The question for Al2Ga2BiAs3 (Pm) is which strain along [100] under uniaxial stress gives a mean nearest-neighbour distance of 2.530 Å within 0.001 Å. Runs with GFN1-xTB in tblite settle it. Calculations can be done at -1, -0.5, 0, +0.5 and +1 % only, which sets the resolution of the answer.

The search begins at 0 %, which gives 2.525 Å.

The current result is too low, and stretching a crystal usually moves its atoms apart. The search accordingly continues with +1 % and obtains 2.530 Å. With this, the target is met and the search is complete.